# Search for a maximum zone-centre phonon frequency without LO shift target among crystals of space group P4/mmm that contain oxygen

Problem: which of 9 crystals of space group P4/mmm that contain oxygen has a maximum zone-centre phonon frequency without LO shift of 825.8 cm⁻¹ within 10.0 cm⁻¹? The maximum zone-centre phonon frequency without LO shift is calculated one candidate at a time with r2SCAN+rVV10 in the unnamed plane-wave code. The following table gives the known mean atomic mass of all candidates.

| candidate | mean atomic mass (u) |
|---|---|
| SrHfAl2O6 | 41.6 |
| HfGe2SnO6 | 53.8 |
| MgHfAl2O6 | 35.3 |
| HfAl2SnO6 | 44.7 |
| MgPb3O4 | 88.7 |
| TaInPb2O6 | 80.6 |
| CaHfAl2O6 | 36.9 |
| HgPb3O4 | 110.8 |
| TaInSn2O6 | 62.9 |

For crystals of space group P4/mmm that contain oxygen, earlier results indicate that the maximum zone-centre phonon frequency without LO shift is mostly lower where the mean atomic mass is higher. The search uses this as a guide. The first candidate is HfAl2SnO6, with a maximum zone-centre phonon frequency without LO shift of 859.5 cm⁻¹. The result exceeds the target. The next candidate has a higher mean atomic mass: HfGe2SnO6 (53.8 u), giving 832.2 cm⁻¹. The tolerance is met, and this crystal is the one looked for. The search took two runs.